This report follows a search among 13 crystals that contain copper. The target is a formation energy of -0.769 eV/atom within 0.040 eV/atom, and we calculate each candidate with HSE06 in the unnamed code.

Earlier calculations provide the mean nearest-neighbour distance of each candidate, listed below.

| candidate | mean nearest-neighbour distance (Å) |
|---|---|
| Cu2AgSn (Amm2) | 2.741 |
| Co2Cu2AgAuSn2 (Pmmm) | 2.637 |
| Ga2Cu2Se3S (C2) | 2.351 |
| NiCuO2 (I4_122) | 1.890 |
| SrCuAgGe2 (I-4m2) | 2.696 |
| Cu7Pd (Fm-3m) | 2.600 |
| GaCuS2 (I-42d) | 2.301 |
| NbAlCu2 (P4/mmm) | 2.600 |
| Nb2CuSi2 (Immm) | 2.454 |
| Al2CuAsTe2 (I-4m2) | 2.534 |
| GaCuO2 (R-3m) | 1.888 |
| Ga2CuAgTe2Se2 (C2) | 2.521 |
| Cu2Mo (P6/mmm) | 2.461 |

The choice follows a trend from earlier results for crystals that contain copper: where the mean nearest-neighbour distance is larger, the formation energy is mostly higher.

1. We start with SrCuAgGe2, which gives -0.331 eV/atom.
2. The last value lies above the target, so the next candidate needs a smaller mean nearest-neighbour distance. We choose Nb2CuSi2 (2.454 Å), which gives -0.579 eV/atom.
3. By linear estimate from the last two results, the target lies near a mean nearest-neighbour distance of 2.269 Å. The closest remaining candidate, GaCuS2 at 2.301 Å, gives -0.738 eV/atom.

The result identifies this crystal as the one sought, which completes the search.